Target Young's modulus within crystals of space group P2_1/c

Goal: find which of 13 crystals of space group P2_1/c has a Young's modulus of 225 GPa, within 8 GPa. We calculate the Young's modulus one candidate at a time with PET-OMat-S in UPET 0.3.1.

Below is the mean nearest-neighbour distance per candidate, as found in earlier calculations.

<table>
<tr><th>candidate</th><th>mean nearest-neighbour distance (Å)</th></tr>
<tr><td>ZnCuS4</td><td>2.199</td></tr>
<tr><td>Rb2SrPbBr6</td><td>3.142</td></tr>
<tr><td>TaIrO4</td><td>2.000</td></tr>
<tr><td>SrGa2As2</td><td>2.643</td></tr>
<tr><td>CrCoTe4</td><td>2.627</td></tr>
<tr><td>Al9Pt2</td><td>2.574</td></tr>
<tr><td>Al2AuPt</td><td>2.545</td></tr>
<tr><td>SrSnS2</td><td>2.754</td></tr>
<tr><td>TaVO4</td><td>1.999</td></tr>
<tr><td>IrMoO4</td><td>1.996</td></tr>
<tr><td>PdIrGe2</td><td>2.488</td></tr>
<tr><td>CoAgAs4</td><td>2.390</td></tr>
<tr><td>NiSeS</td><td>2.305</td></tr>
</table>

Among crystals of space group P2_1/c, a larger mean nearest-neighbour distance mostly goes with a lower Young's modulus in earlier results. We use that to guide the choice.

1. Starting with CoAgAs4: 111 GPa.
2. Too low, so we chose IrMoO4, with a smaller mean nearest-neighbour distance of 1.996 Å. It gives 227 GPa.

So this crystal is the one the search was after. Done after two runs.